## Share of In replaced by Ga as a route to a target lattice parameter a in InSe (single layer)

The aim is to find the share of In replaced by Ga at which InSe (single layer) has a lattice parameter a of 3.869 Å, within 0.010 Å. Each run is a SevenNet-l3i5 calculation in SevenNet 0.13.0. A run can be set up at 0, 16.7, 50, 83.3 and 100 %, but not at any other setting.

The first run, at 100 %, gives 3.816 Å.

The first result, from a setting at the edge of the range, falls short of the target. What is left lies on one side of that setting. The run with 50 % follows, and its result is 3.961 Å.

A straight line through the last two points crosses the target at about 82 %. Of the available settings, 83.3 % is nearest. It gives 3.868 Å.

This is within the tolerance. The search is complete.

The table below lists every run described above, in the order in which it was made.

| share replaced (%) | a (Å) |
|---|---|
| 100 | 3.816 |
| 50 | 3.961 |
| 83.3 | 3.868 |